Sought: the strain along [0001] under uniaxial stress that gives SrIn2P2 (P6_3/mmc) a uniaxial stress of −1.5 GPa, within 0.3 GPa. All runs were made with PBEsol in VASP. No settings other than -3, -1.5, +1.5 and +3 % were considered in the calculations.

The first run, at +3 %, gives 2.7 GPa. The next run used +1.5 %, which gave 1.4 GPa. This setting was chosen on the side indicated by physics, since more stretching needs more tensile stress and the preceding value was too high. The last two runs, joined by a straight line, place the target at about −1.8 %. At −1.5 %, the nearest setting available, −1.4 GPa is obtained. The deviation from the target is within the tolerance. The search was therefore closed.

The runs are summarized in the following table in the order in which they were made.

| strain (%) | uniaxial stress (GPa) |
|---|---|
| 3 | 2.7 |
| 1.5 | 1.4 |
| −1.5 | −1.4 |